To find which of 14 crystals of space group R3m reaches a maximum zone-centre phonon frequency without LO shift of 180.0 cm⁻¹ within 30.0 cm⁻¹, the candidates are calculated in turn with PET-OMat-S in UPET.

Previous calculations have determined the mean nearest-neighbour distance of each candidate. These values are collected in the table below.

```
candidate	mean nearest-neighbour distance (Å)
Cr2Pt2SnSb	2.6798
Al3Ga4N7	1.9271
Ta2Si3C5	1.9578
Ta3VWC5	2.1853
GdB3C3	1.6629
MnHgTe2	2.7701
ZrTi2Nb2N5	2.1890
In4BSb5	2.6973
Al4InSb4N	2.4887
Al5BiSb4	2.7037
Al2In3SbAs4	2.5998
ZnPtP2	2.3180
NbSi3Ge3C	2.1267
Zn2SeS	2.3909
```

The choice of candidates is guided by earlier results for crystals of space group R3m: there, a larger mean nearest-neighbour distance mostly comes with a lower maximum zone-centre phonon frequency without LO shift. The search begins with Ta2Si3C5, which gives 804.7 cm⁻¹. Since the value is too high, a candidate with a larger mean nearest-neighbour distance is chosen next. This is MnHgTe2, whose mean nearest-neighbour distance is 2.7701 Å, and its result is 173.9 cm⁻¹. That meets the target of 180.0 cm⁻¹ within the tolerance, and the search stops after two runs.